Screening crystals that contain gold for a given value of Debye temperature

The task is to find, among 10 crystals that contain gold, a crystal whose Debye temperature lies within 3.00 K of 212.57 K. Candidates are calculated one after the other with EAM in LAMMPS 22 Jul 2025.

The mean atomic mass of each candidate is already known and is listed below.

| candidate | structure | mean atomic mass (u) |
|---|---|---|
| Cu3Au | Cu3Au type | 97 |
| Au8Pt | I4/mmm | 197 |
| Ag3Au | P4/mmm | 130 |
| Cu7Au | P-6m2 | 80 |
| FeCo2Ni4Au | Pmm2 | 76 |
| Ag3Au | Cu3Au type | 130 |
| Ni2AgAu | P2/m | 106 |
| ZrAu7Pt | Imm2 | 185 |
| FeNiAu2 | P4/mmm | 127 |
| Ni2AgAu | C2/m | 106 |

Since earlier results for crystals that contain gold show that those with a higher mean atomic mass mostly have a lower Debye temperature, the mean atomic mass of each candidate offered a guide to where its Debye temperature would lie.

Ni2AgAu (C2/m) is calculated first. Its Debye temperature is 239.61 K. With the value too high, a candidate with a higher mean atomic mass follows. FeNiAu2, whose mean atomic mass is 127 u, gives 227.67 K. This is too high, so a crystal with a higher mean atomic mass is next: Ag3Au (Cu3Au type), whose mean atomic mass is 130 u. It gives 213.87 K. With this, the search has found the crystal it was looking for after three runs.